This section determines the shear strain between [0001] and [1-100] at which Hf4TiNbN6 (P3m1) has a mean nearest-neighbour distance of 2.157 Å, within 0.003 Å, using LDA in SIESTA 5.4.2. Only the following settings are available for the runs: 0, +1.8, +3.6 and +5.4 %.

A first run at 0 % results in 2.195 Å. A value that is too high, from a first run at an extreme setting, leaves settings on one side only. Next in line was +3.6 %, which gave 2.159 Å. This lies within the tolerance, and the search ends here.